Which share of Se replaced by S gives HfSe2 (single layer) an ionisation energy of 5.549 eV, within 0.050 eV? Runs with PBEsol in PySCF settle it. Only 0, 25, 62.5, 87.5 and 100 % are available as settings for the runs.

The first run, at 62.5 %, gives 5.970 eV. The value is too high, and with only one run the direction is open, so a second run is made at 87.5 %. Result: 6.302 eV. The linear estimate from the last two runs is about 31 %, so the next run is at 25 %, the closest available setting: 5.699 eV. A straight line through the last two results points to roughly 9 %. We take 0 %, the nearest setting available, and get 5.552 eV. That meets the target 5.549 eV within the tolerance. Search complete after four runs.